Calculations with PBE in VASP 6.6.1 were used to establish at which strain along [111] under uniaxial stress the volume per atom of AlB3N4 (P-43m) comes to 7.110 Å³, with a tolerance of 0.020 Å³. Only the settings 0, +1.5, +3 and +4.5 % can be used for the runs.

The first setting tested was 0 %, giving 7.076 Å³. It is known that stretching a crystal usually gives it more volume. Because the current value is too low, +1.5 % was chosen next, and it yielded 7.152 Å³. Neither 0 % nor +1.5 % gives a result within the tolerance of the target, although 7.110 Å³ lies between the two. No further settings are available between them. The best result is 7.076 Å³, obtained with 0 %, and the target corresponds to about +0.7 % on a straight line between the two results.